Screening crystals that contain magnesium by band gap

The task is to find which of 11 crystals that contain magnesium has a band gap of 1.188 eV, give or take 0.080 eV. Each candidate is calculated in turn with PBE, using FLEUR. Before these calculations, each structure was relaxed with another method, PBEsol.

The following table shows the mean atomic mass of each candidate, a property available before the search begins.

\begin{tabular}{lr}
\hline
candidate & mean atomic mass (u) \\
\hline
MgPdTe4 (P2\_1/c) & 107 \\
MgZnSn2O4 (P4/mmm) & 49 \\
MgZn3O4 (P4/mmm) & 36 \\
MgAgHgSn (F-43m) & 113 \\
LiMgPt4 (P-6) & 135 \\
MgZn6HgS8 (P3m1) & 55 \\
Mg2Zn3CdO6 (R3) & 38 \\
MgZnO2 (P-4m2) & 30 \\
MgCdHgTe3 (P3m1) & 120 \\
MgPbTeSe (R3m) & 110 \\
RbKMg2F6 (P4/mmm) & 29 \\
\hline
\end{tabular}

Previous results for crystals that contain magnesium point to a pattern. Those with a higher mean atomic mass tend to have a smaller band gap, and this pattern steers the search.

Starting with MgAgHgSn, we find a band gap of 0.000 eV. The last result lies below the target, which calls for a lower mean atomic mass. The candidate MgPdTe4, at 107 u, yields 0.000 eV. Too low, so we move to a lower mean atomic mass. The choice is MgZn6HgS8, whose mean atomic mass is 55 u, and its result is 1.199 eV. MgZn6HgS8 meets the target with 1.199 eV, after three runs.